The search covers 11 crystals with the Heusler structure, and ends when a candidate with a volume per atom of 16.80 Å³, within 0.40 Å³, is found. Each PBE calculation is done in VASP.

The candidates are listed below with their mean atomic mass, which is already known.

```
candidate	mean atomic mass (u)
FeCo2Ge	61.59
LaAu2Sn	162.89
Ni2RuSi	61.64
LuMnRh2	108.93
Ni2RuGe	72.77
CoAg2Pb	120.47
Ta2OsW	183.99
Ni2RuSn	84.29
TiAl2Ag	52.43
Li2DyIn	72.80
VPd2Pb	117.75
```

In earlier results for crystals with the Heusler structure, those with a higher mean atomic mass have mostly had a larger volume per atom. This trend, which holds for crystals with the Heusler structure, is used to guide the choice.

First, Li2DyIn is calculated: 21.18 Å³.

The value is above the target. The next candidate has a lower mean atomic mass: TiAl2Ag, at 52.43 u, which gives 16.47 Å³.

The search is complete after two runs, as this is the crystal sought.